We search 13 crystals of space group Cmm2 for a formation energy of -2.89 eV/atom, within 0.10 eV/atom. One candidate is calculated at a time, with PBEsol in Quantum ESPRESSO 7.5.

Below is the volume per atom for each candidate. These values come from earlier calculations.

| candidate | volume per atom (Å³) |
|---|---|
| AlGa3P2N2 | 15.218 |
| TaAgW2 | 16.319 |
| RhWMo2O8 | 10.909 |
| Ti2TaVO8 | 10.537 |
| IrRuW2O8 | 10.846 |
| WMoO6 | 13.952 |
| Si5Sn2C | 20.191 |
| Al7CoCu4 | 13.752 |
| TiTaMo2 | 15.987 |
| TaIr2WO8 | 11.154 |
| AlGa3As2N2 | 16.206 |
| TiSiSn2O8 | 10.562 |
| TaW2Mo | 15.971 |

Earlier results for crystals of space group Cmm2 show that those with a larger volume per atom mostly have a higher formation energy. This guides the choice.

We start with TiSiSn2O8. It gives -2.29 eV/atom.

Above the target, so we move to a smaller volume per atom. Ti2TaVO8 has 10.537 Å³ and gives -2.91 eV/atom.

The search is complete. This is the crystal it was looking for.